We want to find the strain along [0001] under uniaxial stress at which the density of WSe2 (P6_3/mmc) comes to 9.32 g/cm³, to within 0.02 g/cm³, and use MACE-MPA-0+D3(BJ) calculations in MACE for this purpose. It is worth keeping in mind that the runs are limited to a fixed set of settings, namely -3.6, -2.4, -1.2 and 0 %.

The first run, at 0 %, gives 9.18 g/cm³. As stretching a crystal usually lowers its density, and the present value is too low, the search moves towards -2.4 %. With this setting we obtain 9.36 g/cm³. The target thus lies between the results at -2.4 % and 0 %, so the next run is at -1.2 %, between the two. It gives 9.27 g/cm³. The search therefore ends without a setting that reaches the target within the tolerance. The results for -2.4 % and -1.2 %, which sit next to each other in the range, bracket the target of 9.32 g/cm³, but both lie outside the tolerance. The best we can report is -2.4 %, with 9.36 g/cm³, and a linear interpolation places the target at roughly -1.9 %.